# ZrO2 (P2_1/c): the share of Zr replaced by Ru needed for a wanted lattice parameter a

The aim is to find the share of Zr replaced by Ru at which ZrO2 (P2_1/c) has a lattice parameter a of 5.139 Å, to within 0.002 Å. I use HSE06 in the unnamed plane-wave code. The settings I can compute are limited to 0, 6.25, 12.5 and 25 %.

At 25 %, the result is 5.115 Å. My first run used the setting at one end of the range, and its result came out too low. That leaves only settings on one side, so I ran 12.5 % next, which gives 5.131 Å. A straight line through the last two runs reaches the target at about 6.2 %. The nearest available setting is 6.25 %, which gives 5.139 Å. This meets the target within the tolerance, which ends the search after three runs.